**Selecting among crystals that contain phosphorus by minimum direct gap**

The runs below search 8 crystals that contain phosphorus for one with a minimum direct gap of 0.79 eV, within 0.06 eV. Candidates are taken in turn, and each is calculated with HSE06@PBE in GPAW 26.7.0. The calculations start from crystal structures that had previously been relaxed with PBEsol. The known mean atomic masses of the candidates are given in the table that follows.

| candidate | mean atomic mass (u) |
|---|---|
| GaIn3As2P2 (Amm2) | 78.25 |
| Cs2SiP2 (Ibam) | 71.17 |
| Al2SbP (P-4m2) | 51.67 |
| Al2BP3 (P3m1) | 26.28 |
| InPS4 (I-4) | 45.67 |
| Al5SbP4 (I-4) | 38.06 |
| Al3SbAsP (Imm2) | 51.43 |
| AlTlAsP (R3m) | 84.31 |

For crystals that contain phosphorus, earlier results show that the mean atomic mass and the minimum direct gap mostly move in opposite directions, with a higher mean atomic mass usually meaning a smaller minimum direct gap. This pattern guided which candidates were tried.

The search starts with Cs2SiP2, whose minimum direct gap comes out at 2.38 eV. Being above the target, this calls for a higher mean atomic mass. The next candidate is therefore AlTlAsP, whose mean atomic mass of 84.31 u leads to 0.78 eV. That result matches the target of 0.79 eV, so this crystal is the one that was sought.